**Worked problem: a target surface energy among films that contain indium**

Using PET-MAD-S 1.6 in UPET 0.3.1, candidates among 12 films that contain indium are calculated one by one until one has a surface energy within 0.050 J/m² of 0.612 J/m². Known mean nearest-neighbour distances of the candidates, from earlier calculations, are listed below.

```
candidate,crystal structure,film,mean nearest-neighbour distance (Å)
In6AsP5(010),Cm,18.8 Å,2.55
Ga2InSb2P(11-20),P3m1,8.7 Å,2.53
YIn3(111),Cu3Au type,10.5 Å,3.20
In3As2P(11-20),P3m1,8.6 Å,2.57
GaInN2(010),Pmc2_1,11.7 Å,1.98
InAs(10-10),wurtzite,7.5 Å,2.59
Li2InSbSe4(100),I-4m2,11.1 Å,2.66
In5SbAs3P(11-20),R3m,6.5 Å,2.62
In3Sb2P(11-20),P3m1,9.1 Å,2.67
AlIn4P5(11-20),R3m,6.1 Å,2.47
AlInPt(110),half-Heusler,4.4 Å,2.52
Sc2InN3(100),C2/m,9.5 Å,2.17
```

Earlier results for films that contain indium show that those with a larger mean nearest-neighbour distance mostly have a lower surface energy. This guides the choice of the next candidate.

The search begins with In6AsP5(010), which gives 0.716 J/m². Above the target: a larger mean nearest-neighbour distance is needed, and InAs(10-10), at 2.59 Å, gives 0.494 J/m². Since the value is too low, the search moves to a smaller mean nearest-neighbour distance. The choice is In3As2P(11-20) (2.57 Å), which gives 0.602 J/m². Match found. The search is complete after three runs.